Which of 9 films with (010) faces has an ionisation energy of 6.6 eV within 0.1 eV? Candidates calculated in turn with PBEsol+D3(BJ) using SIESTA. Input structures: relaxed with PBEsol.

Band gap for each candidate, from earlier calculations:

```
candidate        crystal structure    film  band gap (eV)
GaIn3N4(010)                    Cm   3.4 Å            1.4
Cd2SeS(010)                 Pmc2_1  21.9 Å            1.1
Na3AlGeSe(010)                Ima2  13.8 Å            0.6
In2Ag3BiO6(010)               C2/m  15.3 Å            1.6
Mg3ZnO4(010)                  C2/m   6.0 Å            1.6
Ga4InSb4P(010)                  Cm   4.3 Å            1.2
Al2B2SbAs3(010)                 Cm   9.3 Å            0.5
ZnCd3Se4(010)                   Cm   6.3 Å            2.1
SiGeO4(010)                   Cmmm  15.3 Å            2.2
```

Guide for the search: in earlier results for films with (010) faces, ionisation energy mostly rises with band gap, a larger band gap going with a higher ionisation energy.

Began with In2Ag3BiO6(010), which gives 5.0 eV.

Below target, so larger band gap next: SiGeO4(010), band gap 2.2 eV, gives 7.7 eV.

Linear estimate puts the band gap at about 2.0 eV, so ZnCd3Se4(010) (2.1 eV) is next. It gives 5.8 eV.

After three runs, the search ends here. Judging by the results to date and the rule used to choose candidates, the band gap of the wanted crystal should lie between 2.1 eV and 2.2 eV, but no remaining candidate has a band gap in that interval. The nearest was ZnCd3Se4(010), with 5.8 eV.